## Exercise: setting the density of states near the Fermi level of OsB2 (Pmmn) by changing the thickness of a film with (100) faces

At which thickness of a film with (100) faces does the density of states near the Fermi level of OsB2 (Pmmn) reach 0.29 states/eV per atom, within 0.01 states/eV per atom? We answer this with PBE calculations in VASP 6.6.1. Keep in mind that runs exist for 4.3, 5.8, 7.2 and 8.7 Å only.

The calculation at 4.3 Å comes out at 0.43 states/eV per atom. With 7.2 Å, the next run gives 0.29 states/eV per atom. This is the only direction left, because the first run used the last setting at one end of the range and its value was too high. That is close enough to the target of 0.29 states/eV per atom, and we stop after two runs.